## Determination of the biaxial strain in the (0001) plane that gives NiIBr (R3m) a specified density

To establish the biaxial strain in the (0001) plane that gives NiIBr (R3m) a density of 6.0 g/cm³, within 0.1 g/cm³, a series of PBE+D3(BJ) calculations is run in VASP. Calculations are available only at -1.5, 0, +1.5 and +3 %.

A first calculation at 0 % yields 5.8 g/cm³. Because stretching a crystal usually lowers its density, a value that is too low points to −1.5 % as the next setting. This run gives 6.0 g/cm³. With this result inside the tolerance, the search is complete after two runs.